## Determination of the biaxial strain in the (010) plane that yields a target maximum zone-centre phonon frequency without LO shift in ZnCdO2 (Pmc2_1)

For ZnCdO2 (Pmc2_1), the biaxial strain in the (010) plane is sought that yields a maximum zone-centre phonon frequency without LO shift of 519.60 cm⁻¹, with a tolerance of 0.70 cm⁻¹. Answers are obtained from PBEsol calculations carried out with VASP. Runs could be performed exclusively at 0, +0.75, +1.5 and +2.25 %, and no intermediate settings were considered.

An initial calculation at 0 % yields 523.94 cm⁻¹. A result that is too high at the outermost setting leaves only one direction open. The subsequent run therefore used +1.5 %, for which the value was 514.84 cm⁻¹.

The straight line through the preceding two runs meets the target at roughly +0.72 %. At the nearest available setting, +0.75 %, the result is 519.35 cm⁻¹. This falls within the tolerance, and the search is accordingly concluded.